To find a crystal among 11 crystals of three elements with a density of 4.48 g/cm³, within 0.30 g/cm³, the candidates were calculated one by one with PBE, using VASP.

The table below gives the mean atomic mass of every candidate, which was known beforehand.

\begin{tabular}{lrr}
\hline
candidate & structure & mean atomic mass (u) \\
\hline
NbWC & R3m & 96.25 \\
NbSi5C6 & P3m1 & 25.45 \\
TaCu3Te4 & P-43m & 110.25 \\
Mo6PbS8 & R-3 & 69.29 \\
MgInSn2 & Heusler & 94.14 \\
Si9GeC2 & P3m1 & 29.12 \\
HfWO5 & I4mm & 63.19 \\
Mg3Zn3N4 & P2/m & 32.51 \\
TlCo3N & Pm-3m & 79.04 \\
Ni2CuSn & P4/mmm & 74.91 \\
HfSnS4 & Pmma & 70.91 \\
\hline
\end{tabular}

In selecting candidates, I relied on the trend found earlier for crystals of three elements: those with a higher mean atomic mass mostly showed a higher density.

The first candidate was NbSi5C6, whose density came out as 3.80 g/cm³.

The result was too low. A candidate with a higher mean atomic mass was therefore chosen, Mg3Zn3N4 at 32.51 u, and it gave 4.35 g/cm³.

This crystal met the target within the tolerance, which concluded the search after two runs.